Biaxial strain in the (110) plane as a means of setting the band gap of K2HF (P4/mmm)

We seek the biaxial strain in the (110) plane at which the band gap of K2HF (P4/mmm) equals 5.05 eV to within 0.01 eV. The calculations use HSE06 as implemented in Quantum ESPRESSO. The calculations start from structures that had been relaxed with PBEsol. Runs are limited to 0, +1, +2 and +3 %, and no intermediate settings are available.

The initial calculation at 0 % yields 5.22 eV. At the extreme setting used first, the value was too high. Settings on one side are therefore the only ones left, and +1 % was tried next. It gave 5.16 eV.

The last two results define a straight line that meets the target at about +2.8 %. At +3 %, the nearest setting available, the value is 5.05 eV. The target value is thus reached within the tolerance, and the search ends at this point.